Finding the strain along [1-100] under uniaxial stress that gives Li2TaNbO6 (R-3) a chosen transverse strain

For Li2TaNbO6 (R-3), a transverse strain of 0.39 % is targeted, with a tolerance of 0.04 %. The strain along [1-100] under uniaxial stress is varied, and each setting is calculated with SevenNet-l3i5 in SevenNet. The calculations are available only at the following settings: -1.5, -0.75, +0.75 and +1.5 %.

The search begins at -0.75 %, which gives 0.18 %. It is known that a crystal that is stretched in one direction usually shrinks across it. With the current value too low, this fixes the side on which the next setting lies. The run at -1.5 % gave 0.36 %. This result lies within the tolerance, so the search ends here.